Using SIESTA 5.4.2 with WC, the formation energy is calculated for one of 12 crystals that contain bromine after another, until one comes within 0.09 eV/atom of −1.54 eV/atom.

For each candidate, the mean nearest-neighbour distance is known from earlier calculations:

| candidate | mean nearest-neighbour distance (Å) |
|---|---|
| AgS4Br (I4_1/a) | 2.285 |
| CsBr (CsCl type) | 3.656 |
| SrCaAsBr (P4/mmm) | 3.031 |
| MgPb2Br6 (P-3m1) | 2.933 |
| YIn3As2Br6 (Fmmm) | 2.732 |
| Na3BrCl2 (Immm) | 2.828 |
| K3BrCl2 (Immm) | 3.148 |
| Cs2BrF (Heusler) | 3.448 |
| In2BrCl (R-3m) | 3.168 |
| BaPbBr6 (R-3m) | 2.864 |
| Cs2CuSbBr6 (P4/mmm) | 2.880 |
| Au2BrO3 (R-3m) | 2.202 |

Among crystals that contain bromine, a larger mean nearest-neighbour distance has mostly gone with a lower formation energy in earlier results. That is a useful guide for picking the next candidate.

1. The search starts with YIn3As2Br6, which gives −0.76 eV/atom.
2. To bring the value down, a crystal with a larger mean nearest-neighbour distance is needed. K3BrCl2, with a mean nearest-neighbour distance of 3.148 Å, gives −2.07 eV/atom.
3. A straight line through the last two results puts the target at a mean nearest-neighbour distance of about 2.980 Å. Of the candidates left, MgPb2Br6 comes nearest, at 2.933 Å, and gives −1.23 eV/atom.
4. From a straight line through the last two points, the target corresponds to a mean nearest-neighbour distance of roughly 3.012 Å. Among the remaining crystals, SrCaAsBr with 3.031 Å comes closest. It gives −1.67 eV/atom.

After four runs, the search ends without a match. The results so far and the rule that guided the search point to a mean nearest-neighbour distance between 2.933 Å and 3.031 Å, but none of the untried candidates falls in that range. The closest result was that of SrCaAsBr, at −1.67 eV/atom.